Calculations with PBEsol in VASP are used to identify which of 9 films with (110) faces that contain gold reaches a work function of 2.89 eV, within 0.04 eV, by taking the candidates one at a time.

Earlier calculations give the mean nearest-neighbour distance of each candidate, and these values are listed in the table below.

<table>
<tr><th>candidate</th><th>crystal structure</th><th>film</th><th>mean nearest-neighbour distance (Å)</th></tr>
<tr><td>CuAu2(110)</td><td>–</td><td>9 Å, Cu at the surface</td><td>2.551</td></tr>
<tr><td>Zn2AgAu(110)</td><td>Heusler</td><td>6.6 Å</td><td>2.689</td></tr>
<tr><td>ScAuSn(110)</td><td>half-Heusler</td><td>11.3 Å</td><td>2.740</td></tr>
<tr><td>LaAu(110)</td><td>–</td><td>10 Å, La at the surface</td><td>3.053</td></tr>
<tr><td>Mg2Al3Ga5Au5(110)</td><td>–</td><td>11 Å, Mg at the surface</td><td>2.591</td></tr>
<tr><td>LuAu(110)</td><td>CsCl type</td><td>9.8 Å</td><td>2.914</td></tr>
<tr><td>TiAg2Au(110)</td><td>P4/mmm</td><td>4.8 Å</td><td>2.780</td></tr>
<tr><td>In4AuPt(110)</td><td>–</td><td>9 Å, Pt at the surface</td><td>2.735</td></tr>
<tr><td>ScInAu2(110)</td><td>Heusler</td><td>9.5 Å</td><td>2.860</td></tr>
</table>

For films with (110) faces that contain gold, earlier results suggest that the mean nearest-neighbour distance and the work function tend to move in opposite directions: a larger mean nearest-neighbour distance mostly comes with a smaller work function. This guides the choice of candidates.

1. Our first calculation is for CuAu2(110), and it returns a work function of 4.58 eV.
2. That result is too high, so a crystal with a larger mean nearest-neighbour distance comes next: LaAu(110), whose mean nearest-neighbour distance is 3.053 Å. It gives 2.87 eV.

This is within the tolerance around the target of 2.89 eV, so the crystal sought has been found.